At which biaxial strain in the (001) plane does the strain normal to the plane of GaAlN2 (P4/mmm) reach -0.94 %, within 0.20 %? Calculations with PBEsol in VASP answer this. Only the values -2.4, -1.2, +1.2 and +2.4 % can be sampled in the calculations.

The first run, at -1.2 %, gives 1.10 %. The value is too high at this point. We moved to +2.4 %, since a crystal that is stretched in a plane usually gets thinner across it. The new value is -1.97 %. From a straight line through the last two points, the target lies at about +1.2 %. The run at +1.2 % gives -1.02 %. The value is within the tolerance. No further runs are needed. The search took three runs.